**Locating the biaxial strain in the (0001) plane at which GaPb3 (P6_3/mmc) reaches a target density**

Using VASP 6.6.1 with SCAN, we locate the biaxial strain in the (0001) plane at which GaPb3 (P6_3/mmc) reaches a density of 9.890 g/cm³ to within 0.020 g/cm³. The available settings are limited to 0, +1, +2 and +3 %.

The first run, at 0 %, gives 10.197 g/cm³.

We know that stretching a crystal usually lowers its density. As the present value is too high, the search continues with +1 % and obtains 10.049 g/cm³.

A linear estimate from the last two runs places the target near +2.1 %. We run the closest available setting, +2 %, and obtain 9.958 g/cm³.

A straight line through the last two runs reaches the target at about +2.7 %. The nearest available setting is +3 %, which gives 9.888 g/cm³.

This lies within the tolerance of the target, and the search ends here.

The next table records the complete sequence of runs described in this section, in the order in which we made them.

| strain (%) | density (g/cm³) |
|---|---|
| 0 | 10.197 |
| 1 | 10.049 |
| 2 | 9.958 |
| 3 | 9.888 |